Finding the biaxial strain in the (0001) plane that gives GaAlN2 (P3m1) the wanted volume per atom

Here's a search for the biaxial strain in the (0001) plane at which GaAlN2 (P3m1) has a volume per atom of 11.05 Å³ (tolerance 0.02 Å³). All runs are PBE, done in VASP. Keep in mind that runs are only possible at -2.4, -1.6, -0.8 and 0 %, so the answer has to be one of those settings.

The first run, at 0 %, gives 11.20 Å³.
The current value is too high, and stretching a crystal usually gives it more volume. That makes -1.6 % the sensible next step. It gave 10.93 Å³.
From the last two runs, a linear estimate gives about -0.89 %. The next run is at -0.8 %, the closest setting available, and it gives 11.06 Å³.
Good enough, as it's inside the tolerance, and the search ends there.

The table below gathers every run from the steps above, in chronological order.

| strain (%) | volume per atom (Å³) |
|---|---|
| 0 | 11.20 |
| -1.6 | 10.93 |
| -0.8 | 11.06 |